**Searching crystals of the WC type for a target density**

The runs below search 9 crystals of the WC type for one with a density of 4.5 g/cm³, within 0.4 g/cm³. Candidates are taken in turn, and each is calculated with PBE+D3(BJ) in VASP.

Before any calculation of the target property, the mean atomic mass of every candidate was already available, as listed below.

| candidate | mean atomic mass (u) |
|---|---|
| TaN | 97 |
| TiAl | 37 |
| MoP | 63 |
| ZnRe | 126 |
| TiS | 40 |
| PbS | 120 |
| TiC | 30 |
| AlSn | 73 |
| WC | 98 |

Among crystals of the WC type, earlier results indicate that a higher mean atomic mass mostly goes with a higher density, so the search was steered by the mean atomic mass of each candidate. A first calculation, for ZnRe, returns 14.7 g/cm³. The result is too high. A crystal with a lower mean atomic mass is chosen next, namely MoP, with 63 u, and the calculation gives 7.5 g/cm³. A straight line through the last two results puts the target at a mean atomic mass of about 37 u. Of the candidates left, TiAl comes closest, with 37 u, and gives 3.9 g/cm³. Drawing a straight line through the two most recent results places the target near a mean atomic mass of 41 u. The nearest remaining candidate is TiS (40 u), which yields 4.7 g/cm³. This crystal is the one that was looked for, and the search stopped here.